Strain along [010] under uniaxial stress and the minimum direct gap of Ba2TiOF6 (Cc)

The aim was to find the strain along [010] under uniaxial stress at which the minimum direct gap of Ba2TiOF6 (Cc) reached 4.000 eV, within 0.004 eV. Each run was a PBEsol calculation in Quantum ESPRESSO 7.5. The settings open to the runs were limited to -3, -1.5, 0, +1.5 and +3 %.

A first run was made at 0 %, giving 3.978 eV. Since the result was too low and a single run did not show the direction, -1.5 % was tried next. The value there was 3.988 eV. A straight line through the last two runs reached the target at about -3.3 %. The nearest available setting was -3 %, which gave 4.000 eV. Since this lay within the tolerance, the search was complete.